The biaxial strain in the (0001) plane is adjusted until the band gap of SrCeO3 (P3m1) lies within 0.002 eV of 2.401 eV. Each run uses PBEsol+U as implemented in the unnamed plane-wave code. The search is restricted to -3, -2, -1 and 0 %, since runs are possible at these settings alone.

Starting at 0 %, the calculation returns 2.313 eV. The first run was made at an extreme setting. Its result was too low. This left only the settings on one side as candidates. The next choice was -1 %, which gave 2.362 eV. A straight line through the last two runs reaches the target at about -1.8 %. The nearest available setting is -2 %, which gives 2.401 eV. With this result, the target of 2.401 eV is met within the tolerance. The search is complete.

For reference, the following table gathers the runs in their original order.

```
strain (%)  band gap (eV)
0                   2.313
-1                  2.362
-2                  2.401
```